We have 16 films that contain tellurium. We want one with an electron affinity of 3.42 eV, give or take 0.08 eV. Each candidate is calculated in turn, using PBE in GPAW.

Before we start, here is the mean nearest-neighbour distance of each candidate, taken from earlier calculations.

```
candidate,crystal structure,film,mean nearest-neighbour distance (Å)
Ba2Te3(110),I4_1md,9.4 Å,3.1678
Ge2SnTe3(010),Cm,8.6 Å,2.8671
Pb3TeSeS(010),Imm2,9.5 Å,2.9528
CdSn2Te2Se(010),P2_1/m,6.6 Å,2.7692
TeO3(100),Pnma,7.9 Å,1.8860
NaAuTe(11-20),P6_3/mmc,4.7 Å,2.7620
SnPb2TeS2(11-20),P3m1,4.3 Å,2.7306
MgCdTe2(11-20),R3m,9.3 Å,2.7797
BaTe(110),rock salt,5.0 Å,3.3240
CdSnTe3(11-20),R3m,4.4 Å,2.8537
SnPbTeS(010),Cm,6.6 Å,2.7357
Sc2GeTe3Se(010),Imm2,5.9 Å,2.7166
CdTe(110),zinc blende,9.3 Å,2.8043
BaSrTe2(001),–,"13 Å, Ba at the surface",3.3523
HgTe(110),–,"7 Å, Te at the surface",2.8246
MnCdTe2(100),Pmn2_1,6.9 Å,2.7174
```

For films that contain tellurium, past results show a trend. When the mean nearest-neighbour distance is larger, the electron affinity is mostly smaller. We let this guide the search.

1. Our first calculation is for SnPbTeS(010). It gives 3.98 eV.
2. Above the target, so the next candidate should have a larger mean nearest-neighbour distance. Ge2SnTe3(010), at 2.8671 Å, gives 4.07 eV.
3. Against expectation, Ge2SnTe3(010) moved us away from the target. The mean nearest-neighbour distance does not settle everything. We continue the search. Since the value exceeds the target, the next candidate should have a larger mean nearest-neighbour distance. This is Pb3TeSeS(010), at 2.9528 Å, which yields 3.76 eV.
4. Since the value exceeds the target, the next candidate should have a larger mean nearest-neighbour distance. This is Ba2Te3(110), at 3.1678 Å, which yields 3.42 eV.

We have found the crystal we were looking for. The search is over.